Tuning the density of Ge2Sn2SeS7 (P3m1) by pressure

For Ge2Sn2SeS7 (P3m1), the aim is a density of 4.7 g/cm³ within 0.1 g/cm³, reached by varying the pressure. The runs use PBE+D3(BJ) in VASP. Calculations are available only at the settings 0, 2, 4 and 8 GPa.

The opening run is made at 0 GPa and gives 4.5 g/cm³. The value obtained so far is too low. Since pressure raises the density, the next run uses 4 GPa, which gives 4.9 g/cm³. The last two runs, joined by a straight line, point to roughly 2.0 GPa. At 2 GPa, the closest setting that can be used, the result is 4.7 g/cm³. With the result inside the tolerance, the search is complete after three runs.